# Search among sheets that contain bromine for a target ionisation energy

Among 9 sheets that contain bromine, which one has an ionisation energy of 6.49 eV, within 0.04 eV? PBEsol calculations in VASP are run for one candidate at a time. The crystal structures come from an earlier relaxation with PBE.

Earlier calculations give the band gap of each candidate:

| candidate | band gap (eV) |
|---|---|
| ZrBrN | 1.7 |
| CrSBr | 0.4 |
| GaAgBr4 | 1.4 |
| GaCuBr4 | 0.4 |
| GeBrN | 1.4 |
| LiGaBr4 | 2.1 |
| SnBrN | 1.3 |
| TiBrN | 0.5 |
| GaAuBr4 | 0.7 |

The choice follows a trend seen in earlier results for sheets that contain bromine. There, a larger band gap mostly means a higher ionisation energy. First candidate: GaAuBr4, with 5.53 eV. This is too low. The next candidate is LiGaBr4, whose band gap is larger, at 2.1 eV. It gives 7.02 eV. Linear estimate: a band gap of about 1.6 eV. Nearest remaining candidate: ZrBrN, with 1.7 eV. Result: 6.49 eV. This is the crystal searched for. The search ends.